**A crystal with a chosen formation energy among crystals that contain chromium**

Which of 16 crystals that contain chromium has a formation energy of -0.648 eV/atom, within 0.090 eV/atom? Each candidate is calculated in turn. The calculations use PBE in Quantum ESPRESSO 7.5.

The table below shows the mean nearest-neighbour distance for each candidate. These values come from earlier calculations.

| candidate | mean nearest-neighbour distance (Å) |
|---|---|
| TiV2CrO8 (C2/m) | 1.7723 |
| CaCrO4 (I4_1/amd) | 1.7835 |
| CrAgO2 (R-3m) | 2.0358 |
| K3Cr2CuO8 (P-3m1) | 1.9343 |
| K3LiCr2O8 (P-3m1) | 1.9314 |
| CrFeNi2P2 (P-62m) | 2.2559 |
| Ti2CrCN2 (P-3m1) | 2.1077 |
| TaCrN2 (P-3m1) | 2.1177 |
| CrCd2O4 (I4/mmm) | 2.0035 |
| CrAuO2 (R-3m) | 2.0322 |
| NbCrN2 (P3m1) | 1.9304 |
| Cr2AlC (P6_3/mmc) | 2.1360 |
| Cr6GaBi (P-6m2) | 2.4855 |
| CrMoN2 (P-3m1) | 2.0731 |
| Cs2CrAgCl6 (P-3m1) | 2.6759 |
| Cr2Te3 (R-3) | 2.7369 |

Earlier results for crystals that contain chromium show a trend. Those with a larger mean nearest-neighbour distance mostly have a higher formation energy. This guides the choice. The rule applies only to crystals that contain chromium.

1. First candidate: Ti2CrCN2. The calculation gives -1.045 eV/atom.
2. This lies below the target. The search moves to a larger mean nearest-neighbour distance. The candidate is CrFeNi2P2 (2.2559 Å), and it gives -0.479 eV/atom.
3. A straight line through the last two results puts the target at a mean nearest-neighbour distance of about 2.2116 Å. Of the remaining candidates, Cr2AlC comes nearest, at 2.1360 Å. It gives -0.212 eV/atom.
4. Against the rule of thumb, Cr2AlC moved the value away from the target. The mean nearest-neighbour distance does not settle everything. The search carries on. Since the result lies above the target, a crystal with a smaller mean nearest-neighbour distance is taken next: TaCrN2, at 2.1177 Å, which gives -0.657 eV/atom.

This is the crystal sought. The search is complete.